The task here is to find the biaxial strain in the (111) plane that brings the mean nearest-neighbour distance of CdTe (rock salt) to 2.9805 Å, with a tolerance of 0.0010 Å. The answer comes from calculations with PBEsol using GPAW 26.7.0. Calculations are available only at the following settings: -1.5, -0.75, 0, +0.75 and +1.5 %.

At 0 %, the first calculation gives 2.9926 Å. The value so far is too high. Since stretching a crystal usually moves its atoms apart, the next setting should lie on the side this indicates, so we try -0.75 %. It gives 2.9866 Å. A straight line through the last two runs reaches the target at about -1.51 %. The nearest available setting is -1.5 %, which gives 2.9808 Å. This is within the tolerance of the target, so the search ends here.